## Pt6SiGe2 (P-6): finding the right biaxial strain in the (11-20) plane for a target mean nearest-neighbour distance

Here's the question. At what biaxial strain in the (11-20) plane does the mean nearest-neighbour distance of Pt6SiGe2 (P-6) reach 2.4437 Å, within 0.0009 Å? We answer it with PBEsol calculations in the unnamed plane-wave code. Runs are possible at -2.4, -1.6, -0.8 and 0 %. That's the full list.

The first run is at 0 %, and it gives 2.4617 Å. Right now we are too high. Here is the physics: stretching a crystal usually moves its atoms apart. That points to -1.6 %. The result is 2.4540 Å. Still short of the target. We go further, to -2.4 %. There it's 2.4436 Å. Target met. At -2.4 % the result is 2.4436 Å, after three runs in total.